The aim is to find the biaxial strain in the (001) plane at which MgZnO2 (P4/mmm) has a minimum optical phonon frequency of 188.39 cm⁻¹ (within 0.80 cm⁻¹), using PBEsol calculations carried out with VASP. At -0.75, 0, +0.75 and +1.5 %, and at no other setting, runs could be performed.

A value of 185.33 cm⁻¹ is obtained in the first run, at 0 %. A second run at -0.75 % is needed, since the first value lies below the target and says nothing about the direction. It returns 188.15 cm⁻¹. With this value inside the tolerance, the search is complete.